There are 14 crystals of space group R3m to choose from. The aim is a minimum direct gap of 2.524 eV, within 0.100 eV. Candidates are calculated one after the other with PBEsol in Quantum ESPRESSO. Earlier calculations give the mean nearest-neighbour distance for every candidate. The following table lists them.

| candidate | mean nearest-neighbour distance (Å) |
|---|---|
| YZnGaO4 | 1.9821 |
| ZnIn4P4S | 2.4713 |
| AlCdAsSe | 2.4810 |
| HgPbAsBr | 2.6599 |
| GaAl3As4 | 2.4546 |
| MgScGaO4 | 1.9686 |
| ScGaIn2N4 | 2.2327 |
| TiSi3C4 | 1.9022 |
| Al3Ga2N5 | 1.9029 |
| BaSrNCl | 2.7623 |
| Ga4As3P | 2.4124 |
| AlB4N5 | 1.5690 |
| AlBBiAs | 2.2469 |
| ZnBe3Te4 | 2.4478 |

Earlier results for crystals of space group R3m show a pattern. Those with a larger mean nearest-neighbour distance mostly have a smaller minimum direct gap. This guides the choice of candidates.

We begin with MgScGaO4. The result is 3.305 eV. The value is too high. A larger mean nearest-neighbour distance is called for, so ScGaIn2N4 comes next (2.2327 Å). The result is 1.334 eV. A linear estimate from the last two results points to a mean nearest-neighbour distance near 2.0732 Å. The closest candidate left is YZnGaO4, with 1.9821 Å. Its value is 2.487 eV. The search is complete after three runs. This is the crystal sought.